Our task is to find the biaxial strain in the (111) plane at which AlP (zinc blende) has a mean nearest-neighbour distance of 2.3557 Å, within 0.0010 Å. Calculations with MACE-MPA-0, run in MACE 0.3.16, will answer it. Only the settings -1.6, -0.8, 0, +0.8 and +1.6 % are open to calculation, and no values in between can be tried.

At 0 %, the starting point, the result is 2.3769 Å. So far the value is too high. Physics gives a clear hint here: stretching a crystal usually moves its atoms apart. Following that hint, we move to -0.8 % and obtain 2.3659 Å.

By a straight-line estimate from the two latest runs, we need about -1.54 %. The closest setting is -1.6 %, which gives 2.3553 Å. The search is finished, since this value is close enough to 2.3557 Å. It took three runs.